The question here is what strain along [111] under uniaxial stress brings the minimum optical phonon frequency of BaSnO3 (cubic perovskite) to 74.51 cm⁻¹, within 0.20 cm⁻¹. Runs with CHGNet 0.3.0 in the chgnet package are used to find it. Calculations exist at -1, -0.5, 0, +0.5 and +1 %. Settings in between were not run.

The search starts at 0 %, where the result is 71.93 cm⁻¹.

The result lies below the target. To learn which way to go, a second run is made at +0.5 %, giving 68.67 cm⁻¹.

Drawing a straight line through the last two results puts the target near -0.40 %. The closest setting that can be used is -0.5 %, and it gives 73.92 cm⁻¹.

The last step went the right way but not far enough, so the next run is at -1 %, further on. It gives 74.39 cm⁻¹.

This meets the target of 74.51 cm⁻¹ within the tolerance. The search took four runs in total.